Question: which of 13 films with (0001) faces has a work function of 4.272 eV, within 0.030 eV? We calculate the work function with LDA in CP2K 2026.2, one candidate at a time.

The table lists the mean nearest-neighbour distance of every candidate, taken from earlier calculations.

```
candidate     crystal structure                     film  mean nearest-neighbour distance (Å)
Al(0001)               P6_3/mmc                   11.8 Å                                 2.79
In(0001)               P6_3/mmc                   13.6 Å                                 3.25
Zr(0001)                    hcp                   10.2 Å                                 3.01
Y(0001)                     hcp                    8.4 Å                                 3.39
Ni3Sn(0001)            P6_3/mmc                    8.4 Å                                 2.47
Ag(0001)               P6_3/mmc                   11.7 Å                                 2.84
SnSb(0001)                    –   7 Å, Sn at the surface                                 2.84
Te(0001)                 P3_121                    4.0 Å                                 2.60
Cu2Sn3(0001)           P6_3/mmc                   18.8 Å                                 2.60
Sb(0001)                   R-3m                   18.4 Å                                 2.90
In3Bi2(0001)                  –  14 Å, Bi at the surface                                 3.28
VSi2(0001)               P6_222                   10.5 Å                                 2.45
Al2In3(0001)                  –  14 Å, Al at the surface                                 3.02
```

Among films with (0001) faces, a larger mean nearest-neighbour distance has mostly gone with a smaller work function in earlier results, so the search uses that. Al(0001) first. Its work function is 4.167 eV. The value falls short. A smaller mean nearest-neighbour distance should help, so Te(0001), at 2.60 Å. It gives 4.282 eV. So this is the crystal we were looking for.